Target ionisation energy for ZnHgTeSe (P3m1): search over thickness of a film with (11-20) faces

Task: find the thickness of a film with (11-20) faces at which the ionisation energy of ZnHgTeSe (P3m1) reaches 5.445 eV, within 0.010 eV. Each run calculates the ionisation energy with PBEsol in GPAW 26.7.0. All calculations use structures relaxed earlier with r2SCAN. Calculations can be run at 6.5, 8.6, 10.8 and 12.9 Å and at no other settings.

At 6.5 Å, the first calculation gives 5.522 eV. The first run was made at an end of the range, and its value exceeds the target. This leaves settings on one side only, and 8.6 Å, run next, gives 5.451 eV. The result lies within the tolerance of the target, and the search stops after two runs.